The question was at which biaxial strain in the (0001) plane the volume per atom of ZrMoS4 (P-6m2) comes to 18.807 Å³, within 0.040 Å³. I answered it by calculations with PBE+D3(BJ) in VASP. As it stands, we can compute results at -2.4, -1.6, -0.8 and 0 % and at no other settings.

The calculation at 0 %, the first of the series, gave 19.309 Å³.

With the result too high, I relied on the fact that stretching a crystal usually gives it more volume. That points towards -1.6 %, which gave 18.805 Å³.

With this result the target is met within the tolerance, after two runs.